The volume per atom of SnPbTeS (P4/mmm) depends on the pressure. The setting at which it reaches 29.07 Å³, within 0.08 Å³, is located here by calculations with r2SCAN in VASP. It should be understood that results can be obtained solely at 0, 1, 2 and 3 GPa.

Starting at 3 GPa, one obtains 28.53 Å³. The next run uses 2 GPa and gives 29.02 Å³. This setting was chosen because the value so far was too low, and pressure lowers the volume per atom. The deviation from the target is within the tolerance, and the search ends here.